**Screening crystals of the Cu3Au type for a crystal with a given elastic constant C12**

We search among 9 crystals of the Cu3Au type for a crystal with an elastic constant C12 of 50 GPa, within 6 GPa. We calculate the elastic constant C12 for one candidate at a time with MACE-MPA-0 in MACE. For each candidate, the mean nearest-neighbour distance is known from earlier calculations, as the following table shows.

```
candidate  mean nearest-neighbour distance (Å)
CeZr3                                    3.258
Cu3Pd                                    2.634
AlPt3                                    2.774
ScZr3                                    3.199
LuGa3                                    2.976
Pd3Pt                                    2.794
LaBi3                                    3.546
Zn3Au                                    2.790
GaIr3                                    2.745
```

The choice of candidates follows a trend seen in earlier results for crystals of the Cu3Au type. In these, a larger mean nearest-neighbour distance usually comes with a lower elastic constant C12.

The first candidate is Cu3Pd, whose elastic constant C12 comes out at 122 GPa.

The result lies above the target, which points to LuGa3 with its larger mean nearest-neighbour distance of 2.976 Å. It yields 48 GPa.

This makes it the crystal sought, and the search stops here.